Goal of this workflow: among 14 crystals of two elements, find one whose band gap is within 0.10 eV of 0.40 eV. The candidates are calculated one at a time in VASP 6.6.1 at the HSE03 level. The structures used here were relaxed beforehand with r2SCAN. The table below lists the mean atomic mass of each candidate, which is already known.

```
candidate,structure,mean atomic mass (u)
CO2,P6_222,15
CdTe,NiAs type,120
GeSn,zinc blende,96
AgBr,rock salt,94
Mg2Si,antifluorite,26
SiC,P6_3mc,20
ZnSe,zinc blende,72
Si7Ge9,Cm,53
SrB6,Pm-3m,22
In2S3,Cc,65
VO2,P4_2/mnm,28
Ta2Se5,Cmmm,108
GeSn,wurtzite,96
InTe,NiAs type,121
```

Previous results for crystals of two elements show band gap mostly decreasing as mean atomic mass increases, so the candidates are chosen with that in mind.

Our first calculation is for VO2, with a result of 0.00 eV.

Since we fell short, the next choice is SiC, with a lower mean atomic mass of 20 u. Its result is 2.94 eV.

Drawing a straight line through the two latest results, we expect the target near a mean atomic mass of 27 u. The closest remaining candidate is Mg2Si (26 u), which gives 0.45 eV.

That matches 0.40 eV within the tolerance, so this crystal is the one, found after three runs.